Finding a chosen surface energy among films with (001) faces that contain palladium

The aim is to find, among 9 films with (001) faces that contain palladium, a crystal whose surface energy is 1.75 J/m², to within 0.04 J/m². Candidates are calculated one after the other using MACE-MPA-0 in MACE.

Earlier calculations already give the mean nearest-neighbour distance for every candidate, as listed here.

| candidate | crystal structure | film | mean nearest-neighbour distance (Å) |
|---|---|---|---|
| Ni3Pd2(001) | Immm | 20.3 Å | 2.51 |
| Ti2Pd3(001) | Cmcm | 6.9 Å | 2.64 |
| PdSe2(001) | Pa-3 | 12.5 Å | 2.47 |
| Pd2Pt(001) | I4/mmm | 5.9 Å | 2.78 |
| CoPd(001) | C2/m | 17.5 Å | 2.53 |
| Sr2PdO3(001) | Immm | 12.7 Å | 2.21 |
| NiPd(001) | C2/m | 17.3 Å | 2.53 |
| NiPd2RuGe2(001) | P-4m2 | 19.2 Å | 2.49 |
| CoPdSiGe(001) | P2_1 | 4.7 Å | 2.32 |

For films with (001) faces that contain palladium, earlier results point to a simple pattern: the mean nearest-neighbour distance and the surface energy tend to rise together. A larger mean nearest-neighbour distance mostly means a higher surface energy, and the choice follows from that.

1. The first candidate is Sr2PdO3(001), and its surface energy comes out as 0.65 J/m².
2. Since the result is below the target, a crystal with a larger mean nearest-neighbour distance comes next. NiPd(001), at 2.53 Å, gives 1.73 J/m².

That matches 1.75 J/m² within the tolerance, so this crystal is the one sought, found after two runs.